Our task is to locate the share of N replaced by O that brings the lattice parameter a of ScGaN2 (P-4m2) to 3.3408 Å, within 0.0006 Å, by means of SevenNet-l3i5+D3(BJ) calculations in SevenNet. Only the settings 0, 6.25, 12.5 and 25 % may be used for runs. Intermediate values are not accessible.

The calculation at 12.5 %, our starting point, gives 3.3370 Å. Because the value is too low and its dependence on the setting is not yet known, a second run follows at 6.25 %. It gives 3.3315 Å. The value has moved the wrong way, so the next setting, 25 %, lies on the other side. It gives 3.3404 Å. This agrees with the target within the tolerance, and the search concludes.

All of the runs described so far are summarised below in the order of their execution.

\begin{tabular}{lr}
\hline
share replaced (\%) & a (Å) \\
\hline
12.5 & 3.3370 \\
6.25 & 3.3315 \\
25 & 3.3404 \\
\hline
\end{tabular}